### The biaxial strain in the (010) plane that brings CdHg2Te3 (Imm2) to a chosen mean nearest-neighbour distance

At what biaxial strain in the (010) plane does the mean nearest-neighbour distance of CdHg2Te3 (Imm2) reach 2.8073 Å, within 0.0020 Å? Calculations with PBEsol in VASP answer the question. The calculations could be run only at -3, -2, -1 and 0 %.

A first run at 0 % returns 2.8159 Å.

The value stands too high at this point. Because stretching a crystal usually moves its atoms apart, the right move is clear. The search goes to -1 %. There it finds 2.8062 Å.

This result is close enough to the target of 2.8073 Å. The search is over after two runs.

By interpolation, the value would hit 2.8073 Å exactly at roughly -0.89 %.